Out of 11 crystals that contain aluminium, the search looks for one with a minimum direct gap of 1.182 eV ± 0.100 eV. Each candidate is calculated in turn with PBE in SIESTA. Prior to these calculations, all structures had been relaxed using LDA. The following table gives the known mean atomic mass for all candidates.

```
candidate,structure,mean atomic mass (u)
ScAl2InN4,P3m1,33.7
NbAlO4,P-4m2,30.6
Sc2AlIn3N6,C2/m,45.4
ScAlN2,P-6m2,25.0
Al4Sb2AsP,Ama2,57.2
Sc2AlGaO6,P-6m2,28.3
AlGa4As3P2,R3m,59.3
Sr2NbAlO6,P4/mmm,39.1
Ga3AlAs4,Cm,67.0
TaNbAl2O8,I-4m2,38.0
TaAlO4,P-4m2,45.3
```

For crystals that contain aluminium, earlier results indicate that mean atomic mass and minimum direct gap mostly move in opposite directions. Candidates with a higher mean atomic mass are therefore expected to have a smaller minimum direct gap.

1. The search starts with Sc2AlGaO6, which gives 3.594 eV.
2. As the result exceeds the target, the next candidate should have a higher mean atomic mass. AlGa4As3P2, with 59.3 u, yields 1.200 eV.

As the result falls within the tolerance, this crystal is the one the search was for.